We want the share of Ge replaced by N at which Ge (diamond) has a lattice parameter a of 5.65 Å, give or take 0.01 Å. The runs below use PBE in GPAW. Only the following settings are available for the runs: 0, 1.85, 3.12 and 6.25 %.

The first run, at 3.12 %, gives 5.71 Å. Too high, but a single run doesn't show the trend. A second run at 0 % gives 5.77 Å. From the last two results, a straight line hits the target at roughly 6.2 %. The nearest setting, 6.25 %, gives 5.65 Å. That is within the tolerance, so the search stops here.